The density of Ta4VC5 (C2/m) should come to 13.172 g/cm³, give or take 0.020 g/cm³. We vary the pressure and compute the density with r2SCAN in VASP. The search is limited to 0, 3, 6 and 9 GPa. Runs at other settings are not possible.

We start at 6 GPa. The result is 13.054 g/cm³.

So far the result is too low. We know that pressure raises the density. This points to 9 GPa, which gives 13.167 g/cm³.

That matches 13.172 g/cm³ within the tolerance, and the search is done.